Which of 13 indium-doped crystals has a maximum gap near the Fermi level of 0.937 eV, within 0.100 eV? The maximum gap near the Fermi level is calculated for one candidate at a time with PBEsol in VASP.

Listed below is the change in volume per atom for each candidate, as found in earlier calculations.

| candidate | crystal structure | defect | change in volume (%) |
|---|---|---|---|
| Ga2CdGeN4 | I-4 | In-doped, +1.5% biaxial strain in the (001) plane, cell of 32 atoms | 0.712 |
| YZnGaO4 | R3m | In-doped, cell of 28 atoms | 2.836 |
| TiMnO3 | R-3 | In-doped, cell of 40 atoms | 0.998 |
| Zn4SiSnO8 | I-4 | In-doped, cell of 28 atoms | 1.481 |
| Si2SnO6 | C2 | In-doped, cell of 36 atoms | 1.266 |
| SiPbC2 | P-4m2 | In-doped, cell of 32 atoms | −0.641 |
| GaN | zinc blende | In-doped, cell of 32 atoms | 1.985 |
| HfSn3O8 | P2/m | In-doped, cell of 24 atoms | 1.495 |
| Mg2SiO4 | spinel | In-doped, cell of 28 atoms | 6.354 |
| Mg3B2O6 | Pnnm | In-doped, cell of 44 atoms | 2.840 |
| ScTaSi2O8 | I-4m2 | In-doped, cell of 36 atoms | 5.132 |
| Al3GaO6 | R3 | In-doped, cell of 40 atoms | 1.920 |
| CdS | wurtzite | In-doped, cell of 36 atoms | 0.979 |

In earlier results for indium-doped crystals, those with a larger change in volume per atom were mostly the ones with a larger maximum gap near the Fermi level. This is used to pick the next candidate.

First comes In-doped YZnGaO4, whose maximum gap near the Fermi level comes out as 2.052 eV. With the value above the target, In-doped Si2SnO6 is tried next for its smaller change in volume per atom of 1.266 %. The result is 3.183 eV. The result for In-doped Si2SnO6 moved away from the target, against the rule of thumb, so the change in volume per atom is not all that counts. The search continues. Since the result is too high, the next candidate has a smaller change in volume per atom. In-doped SiPbC2, with −0.641 %, gives 0.971 eV. With this crystal found, the search is complete after three runs.